Calculations with VASP at the r2SCAN level are employed to determine the strain along [111] under uniaxial stress at which the mean nearest-neighbour distance of CaF2 (fluorite) equals 2.3238 Å within 0.0020 Å. It should be kept in mind that the available settings are limited to -2.25, -1.5, -0.75 and 0 %.

Starting at -0.75 %, one obtains 2.3476 Å. The result so far was too high, and since stretching a crystal usually moves its atoms apart, the next run used -2.25 %, which gave 2.3233 Å.

This lies within the tolerance, and the search ended there. Interpolated between the runs, the setting for a value of precisely 2.3238 Å is about -2.219 %.